Target: a band gap of 0.4 eV, give or take 0.1 eV. Candidates: 8 crystals that contain boron. Method: RPBE in SIESTA, one crystal per run. All structures were first relaxed with r2SCAN. The calculations here then started from them. Known beforehand, the mean atomic mass of the candidates:

| candidate | structure | mean atomic mass (u) |
|---|---|---|
| Al2B4PN5 | C222 | 17 |
| AlB2N3 | I-4m2 | 15 |
| Al2B4P5N | C222 | 22 |
| AlB2P3 | I-4m2 | 24 |
| Al2B4P3N3 | C2 | 19 |
| B6O | R-3m | 12 |
| TiB | Pnma | 29 |
| Ir2B3 | C2/m | 83 |

For crystals that contain boron, earlier results point one way: a higher mean atomic mass mostly comes with a smaller band gap. The choice of candidate follows this.

1. TiB first. Its band gap is 0.0 eV.
2. Too low. So next a crystal with a lower mean atomic mass: Al2B4P5N, whose mean atomic mass is 22 u. It gives 0.5 eV.

That fits, so the search stops with this crystal after two runs.